### Which of the crystals of space group I4/mmm has the wanted density

The target was a density of 7.38 g/cm³, within 0.30 g/cm³, and the candidates were 13 crystals of space group I4/mmm. I calculated them one at a time with PBE+D3(BJ) in VASP. Here is the mean atomic mass for each candidate, which was known beforehand.

| candidate | mean atomic mass (u) |
|---|---|
| In | 115 |
| NaGa4 | 60 |
| Sr3Fe2Cl2O5 | 44 |
| AlAu2 | 140 |
| Ca4AsI5 | 87 |
| BiI2 | 154 |
| Ca4PI5 | 83 |
| KI3 | 105 |
| WAs2 | 111 |
| CaC2 | 21 |
| TiF4 | 25 |
| Li4I2O | 43 |
| Zn2Sn3S5 | 65 |

Earlier results for crystals of space group I4/mmm showed that those with a higher mean atomic mass mostly had a higher density, so I used that to guide the choice.

I started with Sr3Fe2Cl2O5, which gave 4.79 g/cm³.

The result was below the target, so the next candidate needed a higher mean atomic mass. I chose Ca4PI5 (83 u), which gave 3.56 g/cm³.

The step to Ca4PI5 led away from the target, against expectation, so the mean atomic mass did not tell the whole story. The search continued. Since the value was too low, I went for AlAu2, with a higher mean atomic mass of 140 u. It came out at 14.42 g/cm³.

Joining the last two results with a straight line gave about 103 u for the mean atomic mass needed. I picked KI3 (105 u), the nearest one left, and got 4.41 g/cm³.

A linear estimate from the previous two results put the target at a mean atomic mass near 115 u. Next was In, whose mean atomic mass of 115 u was the closest left, and it came out at 7.31 g/cm³.

That matched the target of 7.38 g/cm³ within the tolerance, which made this crystal the answer.